## Which biaxial strain in the (100) plane gives ZnAg2O2 (P2_1/c) the volume per atom we want?

The task is to find the biaxial strain in the (100) plane at which ZnAg2O2 (P2_1/c) has a volume per atom of 15.117 Å³, within 0.020 Å³. I use PBE in VASP for the calculations. I can only run the calculations at -2, -1, 0, +1 and +2 %, so the answer must be picked from these settings.

Starting at 0 %, I obtain 15.030 Å³. The value so far is too low. Since stretching a crystal usually gives it more volume, I know which side to search on, and I try +2 % next. It gives 15.233 Å³. The linear estimate from the last two runs is about +0.9 %. I use +1 %, the nearest available setting, which gives 15.130 Å³. This meets the target of 15.117 Å³ within the tolerance, and the search stops.

The following table gathers the runs described above, listed in the order I ran them.

```
strain (%)  volume per atom (Å³)
0                         15.030
2                         15.233
1                         15.130
```